**Tuning the band gap of ZnF2 (rutile) by strain along [001] under uniaxial stress**

This search looks for the strain along [001] under uniaxial stress that brings the band gap of ZnF2 (rutile) to 6.725 eV. A deviation of up to 0.010 eV is accepted. All runs use G0W0@PBE in VASP. The geometries used here come from an earlier relaxation with PBE. Calculations could be carried out at -3, -1.5, 0, +1.5 and +3 % and at no other settings.

Run one is at −1.5 %, with a result of 6.919 eV. The value is too high. A single run cannot show the trend, so we also run at +1.5 %. That gives 6.795 eV. A linear estimate from the last two points puts the target near +3.2 %. We run at +3 %, the closest setting available. The result is 6.730 eV. The result falls within the tolerance. In total, the search took three runs.